### Adjusting the biaxial strain in the (0001) plane to reach a target volume per atom in ZrTi4N5 (R-3m)

At which biaxial strain in the (0001) plane does the volume per atom of ZrTi4N5 (R-3m) reach 9.73 Å³, within 0.02 Å³? To answer this I ran calculations with LDA in Quantum ESPRESSO 7.5. As it stands, we can compute results at -0.8, 0, +0.8 and +1.6 % and at no other settings.

At 0 %, the first calculation gave 9.59 Å³. It is known that stretching a crystal usually gives it more volume. As the value was too low, the next run used +1.6 %, and the result was 9.77 Å³. With the target between the values at 0 % and +1.6 %, I chose +0.8 % in between. It gave 9.68 Å³. No setting meets the requirement. The target of 9.73 Å³ lies between the results for +0.8 % and +1.6 %, which are neighbouring settings, but neither result is within the tolerance. The closer of the two is +1.6 %, with 9.77 Å³. A straight line between the two results reaches 9.73 Å³ at about +1.24 %.